Looking through crystals that contain hafnium for a target Fermi velocity

Among 10 crystals that contain hafnium, one with a Fermi velocity of 3.80 ×10⁵ m/s, within 0.20 ×10⁵ m/s, is wanted. The calculations are done with LDA in Quantum ESPRESSO 7.5, candidate by candidate. The crystal structures were relaxed beforehand with PBEsol, a different method from the one used for these calculations. Here are the candidates with their mean atomic mass, which is known in advance.

| candidate | structure | mean atomic mass (u) |
|---|---|---|
| HfGe2Sn | P-4m2 | 110.61 |
| HfTiGe2 | Amm2 | 92.90 |
| Hf2W | Fmmm | 180.27 |
| HfN | rock salt | 96.25 |
| HfNbNi2 | P4/mmm | 97.20 |
| HfTeO | P3m1 | 107.36 |
| HfTiCO | R3m | 63.59 |
| HfTiN2 | P4/mmm | 63.59 |
| ZrHfCN | R3m | 73.93 |
| HfSiCN | R3m | 58.15 |

Among crystals that contain hafnium, earlier results suggest that the Fermi velocity is mostly lower when the mean atomic mass is higher. The search makes use of this trend. The search starts with HfTiCO, which gives 5.42 ×10⁵ m/s. Too high. The next choice is HfTiGe2, with a higher mean atomic mass of 92.90 u, and it yields 3.83 ×10⁵ m/s. That is close enough to 3.80 ×10⁵ m/s, and the search among the crystals is complete.